For 11 crystals of space group Pm-3m, the question is which one has an elastic constant C11 of 146 GPa, give or take 10 GPa. The elastic constant C11 of each candidate is calculated in turn with MACE-MPA-0 in MACE 0.3.16.

Earlier calculations give the mean nearest-neighbour distance for every candidate, as listed here.

| candidate | mean nearest-neighbour distance (Å) |
|---|---|
| Sc3PbB | 2.5375 |
| K3AuO | 2.8531 |
| BaEu3O4 | 2.6248 |
| HfCr3N4 | 2.1351 |
| Li3TlTe3 | 3.0326 |
| Hf3TiC4 | 2.2976 |
| Sc3InN4 | 2.2777 |
| ScCo3C | 2.0526 |
| Ca4Te3Se | 3.1510 |
| Fe3ReN | 2.0340 |
| ZnCo3C | 2.0221 |

Among crystals of space group Pm-3m, a larger mean nearest-neighbour distance has mostly gone with a lower elastic constant C11 in earlier results, and the search uses this as a guide. For HfCr3N4, the first candidate, the result is 410 GPa. That is too high, so a crystal with a larger mean nearest-neighbour distance comes next: K3AuO, with 2.8531 Å. It gives 37 GPa. Following a straight line through the previous two results, a mean nearest-neighbour distance of about 2.6433 Å should hit the target. The candidate nearest to that is BaEu3O4 (2.6248 Å), giving 148 GPa. With this result, the search has found its crystal.